Using GFN1-xTB in tblite 0.8.0, we look for the share of As replaced by C that brings the lattice parameter c of GaAs (wurtzite) to 6.63 Å, within 0.01 Å. What we have to work with is a fixed set of settings, namely 0, 5.56, 12.5 and 25 %.

First we try 0 %. That gives 6.71 Å. The first run lay at the limit of the available settings, and its value is too high. Of the settings left, 5.56 % is taken next. The result is 6.63 Å. So we have hit the target of 6.63 Å within the tolerance, and it took two runs in total.